Identifying a crystal with a target effective hole mass among crystals that contain aluminium

The task was to identify which of 9 crystals that contain aluminium has an effective hole mass of 0.24 mₑ within 0.05 mₑ. The effective hole mass was computed successively for individual candidates with r2SCAN in GPAW 26.7.0. The crystal structures had previously been relaxed with LDA.

Values of the band gap from earlier calculations are collected for all candidates in the following table.

| candidate | structure | band gap (eV) |
|---|---|---|
| ScAlGa2S6 | R3 | 1.4 |
| LuAlGa2S6 | R3 | 1.5 |
| AlCdS2Cl | P2/m | 2.0 |
| Al3In3As5P | P3m1 | 1.2 |
| Al2CoO4 | spinel | 2.2 |
| Al2In2As3P | Pm | 1.3 |
| AlGa2InS6 | R3 | 1.8 |
| AlGaO3 | R3c | 5.0 |
| Al4GaP5 | Imm2 | 1.9 |

Earlier results for crystals that contain aluminium show that those with a larger band gap mostly have a larger effective hole mass. This trend was used to guide the choice among the candidates.

For AlCdS2Cl, the first candidate, the calculation yields 0.80 mₑ.

With the value above the target, the search moved to LuAlGa2S6, a crystal with a smaller band gap (1.5 eV), which gives 1.12 mₑ.

The value for LuAlGa2S6 departs further from the target, against the expected trend, so the band gap evidently does not determine the outcome alone. With the value above the target, the search moved to Al3In3As5P, a crystal with a smaller band gap (1.2 eV), which gives 0.22 mₑ.

This crystal thus satisfies the target of 0.24 mₑ within the tolerance and is the one sought.